Among 15 crystals of four elements, a crystal with a formation energy of -0.7060 eV/atom, within 0.1000 eV/atom, was sought. The formation energy was calculated for one candidate at a time with PBE in Quantum ESPRESSO. The table below lists the mean nearest-neighbour distance of each candidate as known from earlier calculations.

```
candidate            mean nearest-neighbour distance (Å)
LaTaN2F2 (Cmc2_1)                                   2.09
CrAg6SiO8 (R3)                                      1.86
BaCaZr2O6 (Imm2)                                    2.19
TaAl7Rh3W (P312)                                    2.67
La2ScAlO6 (R-3)                                     2.05
LuScTa2O8 (Imm2)                                    2.00
Al7Sb2As2P3 (P1)                                    2.45
CoNiRu2Si8 (R-3m)                                   2.34
ZrSi4GeN8 (Pm)                                      1.77
YScAlN3 (Imm2)                                      2.17
Zr4Co4Sb3As (P-43m)                                 2.60
Al4SbAsP2 (Amm2)                                    2.45
Sc3Ga2InN6 (R3)                                     2.03
AlGaIn2As4 (Pmm2)                                   2.54
Au2PbBiP (Amm2)                                     2.54
```

Within crystals of four elements, earlier results link a larger mean nearest-neighbour distance to a higher formation energy in most cases. The candidates were chosen on this basis. Starting with La2ScAlO6, the formation energy comes out as -3.3821 eV/atom. Too low. Moving to a larger mean nearest-neighbour distance, the next candidate is TaAl7Rh3W (2.67 Å), which yields -0.3561 eV/atom. Linear estimate: a mean nearest-neighbour distance of about 2.60 Å. Nearest remaining candidate: Zr4Co4Sb3As, with 2.60 Å. Result: -0.7512 eV/atom. This crystal is the one sought, and the search ends after three runs.